## Selection of a crystal by change in volume per atom from iodine-doped crystals that contain tellurium

To find which of 9 iodine-doped crystals that contain tellurium reaches a change in volume per atom of 0.87 % to within 0.07 %, candidates were calculated in turn using PBE as implemented in GPAW. The table below lists the candidates together with their distance to the site's neighbours, taken from earlier calculations.

```
candidate   crystal structure                     defect  mean distance to neighbours (Å)
Ca3TeC                  Pm-3m  I-doped, cell of 35 atoms                            3.638
Zn2TeSe                 P-4m2  I-doped, cell of 32 atoms                            2.882
Te2Se                      C2  I-doped, cell of 27 atoms                            3.225
Te                     P3_121  I-doped, cell of 27 atoms                            3.249
ZnTe              zinc blende  I-doped, cell of 32 atoms                            2.916
CdHgTeS                  Pmm2  I-doped, cell of 32 atoms                            3.153
Pd2Te2SeS                  Pm  I-doped, cell of 24 atoms                            2.795
Cd6Te2SeS3               P3m1  I-doped, cell of 36 atoms                            3.075
BaCd2TeC                 P3m1  I-doped, cell of 30 atoms                            3.465
```

Earlier results for iodine-doped crystals that contain tellurium show that those with a larger distance to the site's neighbours mostly have a smaller change in volume per atom, and this trend guided the choice.

Starting with I-doped Ca3TeC, the calculation gives a change in volume per atom of 0.53 %.

Too low a value calls for a smaller distance to the site's neighbours, so I-doped Te, with 3.249 Å, follows and gives 0.86 %.

I-doped Te meets the target with 0.86 %, after two runs.